### Adjusting the biaxial strain in the (0001) plane to reach a set mean nearest-neighbour distance in InBP2 (R3m)

Using PBE+D3 in VASP 6.6.1, we determined the biaxial strain in the (0001) plane required for the mean nearest-neighbour distance of InBP2 (R3m) to equal 2.1389 Å within 0.0010 Å. Runs are available at -2, -1, 0, +1 and +2 % and at no other settings.

We began at 0 %, which yielded 2.1253 Å. It is known that stretching a crystal usually moves its atoms apart. With the current value too low, the search moved to +2 %, where the result was 2.1382 Å. The result is within the tolerance, and no further runs were needed. In total the search took two runs.